Which of 11 crystals that contain oxygen has a minimum direct gap of 4.1 eV, within 0.1 eV? We calculate the minimum direct gap for one candidate at a time, using LDA in VASP 6.6.1. These results rest on structures relaxed with HSE06, which is another method than the one used here.

We start from what is known. The following table lists the mean atomic mass of each candidate.

| candidate | mean atomic mass (u) |
|---|---|
| TiSiO4 (F-43m) | 23 |
| SrNb6O16 (Amm2) | 39 |
| YNbO4 (I4_1/a) | 41 |
| WO3 (Pbcn) | 58 |
| LuNbO4 (I4_1/a) | 55 |
| LaTaO4 (Pbca) | 64 |
| Ta2O5 (C2/c) | 63 |
| K2MoO4 (spinel) | 34 |
| Li2MoO4 (spinel) | 25 |
| ZnSnO3 (R-3) | 46 |
| TaGaO4 (P2/c) | 52 |

In earlier results for crystals that contain oxygen, crystals with a higher mean atomic mass mostly show a smaller minimum direct gap. The choice of candidate follows this trend. We start the search with LuNbO4 and obtain 3.9 eV. The value is below the target. We therefore choose TaGaO4, which has a lower mean atomic mass of 52 u, and obtain 3.6 eV. This is a setback. TaGaO4 lands further from the target, contrary to the rule of thumb, which shows that the mean atomic mass is not the only factor. We keep searching. We are below the target, so the next crystal should have a lower mean atomic mass. ZnSnO3 fits, with 46 u, and gives 1.6 eV. The rule of thumb fails for ZnSnO3. Its result lies further from the target, so the mean atomic mass does not tell the whole story. We go on. We are below the target, so the next crystal should have a lower mean atomic mass. TiSiO4 fits, with 23 u, and gives 4.3 eV. From the last two points, a straight line gives a mean atomic mass of about 25 u for the target. We pick Li2MoO4, whose mean atomic mass of 25 u is nearest, and obtain 4.1 eV. This crystal meets the target of 4.1 eV. The search took five runs.